At which biaxial strain in the (001) plane does the band gap of Cd5HgS6 (Cm) reach 0.656 eV, within 0.004 eV? We answer this with PBEsol calculations in GPAW. The calculations cover only the settings 0, +0.5, +1 and +1.5 %.

At 0 %, the starting point, the calculation yields 0.674 eV. An extreme setting starts the search, and its result exceeds the target. This leaves candidates on one side only. Among them, +1 % comes next and gives 0.622 eV. The last two runs, joined by a straight line, point to roughly +0.35 %. We choose +0.5 %, the nearest available setting, and find 0.654 eV. Here the result reaches the target of 0.656 eV within the tolerance, and the search ends.